**SnTeSe (P6_3mc): adjusting pressure to reach a set lattice parameter a**

The lattice parameter a of SnTeSe (P6_3mc) should come to 4.0072 Å, within 0.0020 Å. The pressure that achieves this is sought with vdW-DF-C09 in SIESTA 5.4.2. At 0, 0.5, 1 and 1.5 GPa a run is possible, and at no other setting.

The first run, at 0 GPa, gives 4.0243 Å. Because pressure usually shortens the lattice parameters, a value that is too high calls for a move toward 1 GPa. There the result is 3.9935 Å.

From the last two runs, a linear estimate gives roughly 0.56 GPa. 0.5 GPa is the nearest setting on offer, and it yields 4.0082 Å. Here the search ends, since the result is within the tolerance.